Search for the biaxial strain in the (010) plane that yields a target mean nearest-neighbour distance in K4BrCl3 (Pmmm)

For K4BrCl3 (Pmmm), the biaxial strain in the (010) plane yielding a mean nearest-neighbour distance of 3.10 Å to within 0.01 Å is sought. LDA calculations with CP2K 2026.2 are used for this purpose. The search was confined to the discrete settings -2.4, -1.2, 0, +1.2 and +2.4 %.

A value of 3.18 Å results from the initial calculation at +1.2 %.

-1.2 % was tried next, because the value so far was too high and stretching a crystal usually moves its atoms apart. It gave 3.13 Å.

The target is estimated at roughly -2.6 % by a straight line through the last two points. The calculation is performed at the nearest available setting, -2.4 %, giving 3.10 Å.

The target of 3.10 Å is thus met within the tolerance, and no further runs were required.